The aim is to find which of 11 crystals that contain aluminium has a minimum direct gap of 0.62 eV, within 0.06 eV. The minimum direct gap is calculated for one candidate at a time with PBE in GPAW 26.7.0.

The table below lists the mean nearest-neighbour distance of every candidate, taken from earlier calculations.

| candidate | mean nearest-neighbour distance (Å) |
|---|---|
| AlGaInN3 (P3m1) | 1.975 |
| AlGaO3 (R-3) | 1.909 |
| AlGa2AsP2 (I-4m2) | 2.415 |
| AlIn2As2P (P3m1) | 2.535 |
| ZnAl2P2I2 (C2) | 2.439 |
| NaLiAl2S4 (P3m1) | 2.281 |
| AlInAs2 (P3m1) | 2.531 |
| AlGaSbP (P3m1) | 2.478 |
| Al3Ga4As7 (Cm) | 2.488 |
| AlBP2 (Pm) | 2.085 |
| YAl2InN4 (P-42m) | 2.014 |

The choice was guided by earlier results for crystals that contain aluminium, among which those with a larger mean nearest-neighbour distance mostly have a smaller minimum direct gap.

Starting with YAl2InN4, the calculated minimum direct gap is 1.79 eV.

Because this is too high, we move to a larger mean nearest-neighbour distance and calculate NaLiAl2S4, whose mean nearest-neighbour distance is 2.281 Å. This gives 0.32 eV.

The result is below the target, so we choose a crystal with a smaller mean nearest-neighbour distance, namely AlBP2 (2.085 Å). It gives 0.66 eV.

This is within the tolerance, and the search ended after three runs with this crystal.